# Locating a crystal of required defect formation energy among point defects in crystals that contain niobium

Among 12 point defects in crystals that contain niobium we look for a crystal whose defect formation energy is 5.08 eV to within 0.30 eV. Each candidate is calculated separately with LDA, using VASP.

Earlier calculations have already determined the maximum shift of a host atom of each candidate. These values are listed here.

| candidate | crystal structure | defect | max. shift of a host atom (Å) |
|---|---|---|---|
| Mg2NbAlO6 | R3 | O vacancy (site 2 of 2), cell of 39 atoms | 0.08 |
| TaNbO5 | Pm | Nb vacancy, cell of 27 atoms | 1.44 |
| TaNbVC3 | P3m1 | V vacancy, cell of 23 atoms | 0.10 |
| TaNbVN3 | P3m1 | V-on-Ta antisite, cell of 24 atoms | 0.04 |
| HfNbN2 | P-3m1 | Hf vacancy, cell of 31 atoms | 0.07 |
| Ti4NbIr2Re | R-3m | Re-on-Ir antisite, cell of 32 atoms | 0.01 |
| NbW2CN2 | P-6m2 | N vacancy, cell of 23 atoms | 0.03 |
| ZrNbCN | R3m | Zr vacancy, cell of 27 atoms | 0.14 |
| Ta3Nb2C5 | C2/m | Ta-on-Nb antisite, cell of 30 atoms | 0.01 |
| TaNb2N3 | P-6m2 | Nb vacancy, cell of 23 atoms | 0.12 |
| Hf2TiNbO8 | Pmmm | O vacancy (next to 2 Hf and 1 Nb), cell of 35 atoms | 0.26 |
| TiNbCo4 | F-43m | Co vacancy, cell of 23 atoms | 0.12 |

Earlier results for point defects in crystals that contain niobium show that those with a larger maximum shift of a host atom mostly have a higher defect formation energy. This guides the choice of candidates. We start with the Re-on-Ir antisite in Ti4NbIr2Re, which gives 1.31 eV. This is too low, so a crystal with a larger maximum shift of a host atom is taken next: the O vacancy in Hf2TiNbO8, with 0.26 Å. It gives 7.22 eV. From a linear estimate, the target corresponds to a maximum shift of a host atom of roughly 0.17 Å. We therefore calculate the Zr vacancy in ZrNbCN, whose maximum shift of a host atom of 0.14 Å is nearest to this, and obtain 4.79 eV. With a result this close to 5.08 eV, this crystal is the one looked for, and the search is complete.